We screen 14 films that contain arsenic for an ionisation energy of 8.220 eV, within 0.050 eV, calculating one candidate after another with SCAN in VASP. All structures had been relaxed with r2SCAN before these calculations. Earlier calculations provide the band gaps below for the candidates.

| candidate | crystal structure | film | band gap (eV) |
|---|---|---|---|
| Ga2InAs3(010) | Imm2 | 6.2 Å | 0.31 |
| CdSnAs2(110) | I-42d | 8.6 Å | 0.78 |
| Al5AsP4(100) | Imm2 | 7.8 Å | 1.73 |
| AlIn2As2P(010) | Imm2 | 12.5 Å | 1.34 |
| B3Sb2As(100) | Imm2 | 3.6 Å | 1.14 |
| B3AsP2(11-20) | P3m1 | 9.8 Å | 0.70 |
| Al2BAsP2(100) | Imm2 | 7.3 Å | 1.23 |
| AlIn2AsP2(010) | Cm | 6.2 Å | 0.86 |
| ScAsO4(110) | I4_1/amd | 9.5 Å | 3.97 |
| NaBeAs(11-20) | P6_3/mmc | 7.6 Å | 2.03 |
| Al5As3P2(100) | I-4m2 | 7.9 Å | 1.52 |
| BaAgAs(11-20) | P6_3/mmc | 11.4 Å | 0.19 |
| In3SbAs2(100) | I-4m2 | 6.6 Å | 0.40 |
| AlGa2As2P(010) | Cm | 4.0 Å | 2.05 |

The choice is guided by earlier results for films that contain arsenic: where the band gap is larger, the ionisation energy is mostly higher as well. B3AsP2(11-20) comes first and gives 5.637 eV. To raise the result, AlGa2As2P(010) is chosen for its larger band gap of 2.05 eV. It gives 5.704 eV. Too low, so we move to a larger band gap: ScAsO4(110), with 3.97 eV, gives 8.249 eV. The result is within tolerance, and the search ends with this crystal after three runs.